## Tuning the change in volume per atom of ZrO2 (fluorite) by pressure

The task is to find the pressure that brings the change in volume per atom of ZrO2 (fluorite) to −1.1 % within 0.2 %. To this end, calculations were performed with PBEsol in GPAW 26.7.0. Runs are possible at 3, 6, 9 and 12 GPa and at no other settings.

The initial run was made at 9 GPa and produced −3.2 %. As the value is too low and the direction of the dependence is not yet known, a second run followed at 12 GPa, with the result −4.2 %. A linear estimate from the last two results places the target at about 2.7 GPa. The run was made at 3 GPa, the closest setting available, and yielded −1.1 %. This lies within the tolerance of the target, and the search is concluded after three runs.